Using r2SCAN in the unnamed code, candidates from 16 crystals that contain lead are calculated one after the other until one has a mean nearest-neighbour distance within 0.050 Å of 2.974 Å. Candidates and their known mean atomic mass:

```
candidate,structure,mean atomic mass (u)
SrHf2PbO6,P4mm,74.8
Pb3Sb,Pmmm,185.8
Pb7SeS6,C2/m,123.0
Ba3LaPb2,Immm,160.9
GePbP2,I-42d,85.4
ZrTiPb2O6,I4/m,64.9
Pb4Te3Se,Pm-3m,161.3
ZrPbSeO2,P4/mmm,81.9
ZnPb,Pmma,136.3
PdPb,NiAs type,156.8
Zn2Pb2TeSe2S,P3m1,107.8
ZrNb2Pb3O9,P4mm,69.5
CsPbI3,cubic perovskite,144.2
HfPbSO2,P4/mmm,89.9
LiOsPb2O6,Fm-3m,70.8
Ge2SnPbSe4,P4/mmm,98.4
```

For crystals that contain lead, past results show a higher mean atomic mass usually together with a larger mean nearest-neighbour distance. Candidates are picked accordingly.

Starting with Pb3Sb, the result is 3.491 Å.

The result lies above the target, so the search moves to a lower mean atomic mass. CsPbI3, at 144.2 u, gives 3.429 Å.

Above target, so the next pick is Ge2SnPbSe4, whose mean atomic mass, 98.4 u, is lower. Result: 2.947 Å.

That matches the target within tolerance, and the search ends with this crystal.